My target is a density of 4.48 g/cm³ for BaAlGeH (P3m1), with a tolerance of 0.04 g/cm³. I vary the share of Ge replaced by Si and calculate each setting with PBEsol in VASP. I can only run calculations at the following settings: 0, 33.3, 66.7 and 100 %.

I started at 100 %, which gives 3.95 g/cm³. First run: extreme setting, value too low. Remaining settings lie on one side. Run at 33.3 % gives 4.51 g/cm³. This result lies within the tolerance, and I ended the search at this point. The runs, interpolated, give about 36.9 % as the setting for exactly 4.48 g/cm³.